Calculations at the revPBE+D3(BJ) level in CP2K 2026.2 are used here to find, one by one, which of 11 crystals that contain germanium has a density of 5.502 g/cm³, within 0.100 g/cm³.

Below, each candidate is listed with its known mean atomic mass.

```
candidate	structure	mean atomic mass (u)
GeSn3C2	P3m1	75
ZnGeP2	I-42d	50
KAlGeO4	P6_3	29
BaGe2Sn	Cmcm	100
Si3Ge2PbC2	P3m1	58
CaSi2Ge2	P-3m1	48
SiGeO4	Cmmm	27
Si4GeSnC4	R3m	35
Ge3SnO8	C222	39
Si2GeN4	P2_1/m	26
GeO2	Ima2	35
```

Guiding the choice is a rule from earlier results for crystals that contain germanium: a higher mean atomic mass mostly comes with a higher density. The first candidate is GeSn3C2, with a density of 6.337 g/cm³. Too high. Next is Si3Ge2PbC2, whose mean atomic mass of 58 u is lower, with a result of 5.544 g/cm³. Here the result is within the tolerance around the target 5.502 g/cm³, so this is the crystal sought.